Finding the biaxial strain in the (001) plane that gives B4SbAs3 (Cm) a target minimum direct gap

Target: a minimum direct gap of 1.43 eV for B4SbAs3 (Cm), within 0.01 eV. I vary the biaxial strain in the (001) plane and calculate with AM05, using SIESTA 5.4.2. The available settings are -3, -2, -1 and 0 %, and nothing in between.

First run, at 0 %: 1.40 eV. I started at one end of the available settings and the value was too low. Every remaining setting lies on one side. With −1 % the value is 1.43 eV. That is within the tolerance, so I stop here.